The aim was to find which of 10 films that contain hafnium has a surface energy of 1.1 J/m², within 0.1 J/m². Candidates were calculated one after another using r2SCAN+D3(BJ)-ATM in the unnamed plane-wave code. Previous calculations give the mean nearest-neighbour distance of all candidates. They are summarised in the table that follows.

| candidate | crystal structure | film | mean nearest-neighbour distance (Å) |
|---|---|---|---|
| HfTaNbC3(110) | I4mm | 9.0 Å | 2.160 |
| Hf2CN4(10-11) | P-3m1 | 5.7 Å | 1.704 |
| HfSiO4(110) | I4_1/amd | 11.6 Å | 1.708 |
| SrHfO3(100) | Pnma | 5.8 Å | 2.074 |
| HfN(001) | rock salt | 13.6 Å | 2.206 |
| ScHfTaO6(100) | P4_2nm | 9.6 Å | 1.951 |
| HfTiN2(001) | Pmmn | 10.5 Å | 2.159 |
| HfAl(11-20) | WC type | 10.7 Å | 2.846 |
| HfTiSi3Ge(100) | C2 | 6.5 Å | 2.536 |
| HfO2(101) | P4_2/nmc | 8.8 Å | 2.062 |

Among films that contain hafnium, a larger mean nearest-neighbour distance mostly goes with a higher surface energy, according to earlier results. We use this to guide the search.

For the first candidate, HfTaNbC3(110), the surface energy came out as 1.8 J/m².

To lower the result, the next candidate needed a smaller mean nearest-neighbour distance. Hf2CN4(10-11), with 1.704 Å, gave 1.1 J/m².

It is therefore the crystal that was looked for. The search required two runs.